# Target maximum zone-centre phonon frequency without LO shift for K3Bi (P6_3/mmc) through adjustment of the pressure

This section describes a search: at which pressure does the maximum zone-centre phonon frequency without LO shift of K3Bi (P6_3/mmc) come to 151.5 cm⁻¹, within 2.0 cm⁻¹? The calculations were done with r2SCAN, using VASP. The choice is limited to 0, 1, 2 and 4 GPa. Runs at other settings are not possible.

The first run, at 4 GPa, gives 168.3 cm⁻¹.

Because the first run already sat at the end of the range and came out too high, every remaining setting lies on one side of it. We therefore continued with 2 GPa and obtained 150.6 cm⁻¹.

This meets the target of 151.5 cm⁻¹ within the tolerance, so no further runs are needed.

An interpolation between the runs suggests that exactly 151.5 cm⁻¹ lies at about 2.10 GPa.